# Finding the thickness of a film with (110) faces at which YScN2 (P4/mmm) reaches a wanted ionisation energy

The task is to find the thickness of a film with (110) faces that brings the ionisation energy of YScN2 (P4/mmm) to 2.764 eV within 0.020 eV. I use PBE in VASP for each run. Before these calculations, I relaxed the crystal structures with PBEsol. I can only carry out calculations at 4.7, 7, 9.4 and 11.7 Å and at no other setting.

I start at 11.7 Å, which gives 3.165 eV. Starting from the extreme setting gave a value that is too high, so I move inward to 7 Å. The result is 3.092 eV. The result improved but is not there yet, so I continue in the same direction to 4.7 Å, finding 2.753 eV. With this I have met the target of 2.764 eV after three runs.

For reference, here are all the runs described above, in the order they were carried out.

| thickness (Å) | ionisation energy (eV) |
|---|---|
| 11.7 | 3.165 |
| 7 | 3.092 |
| 4.7 | 2.753 |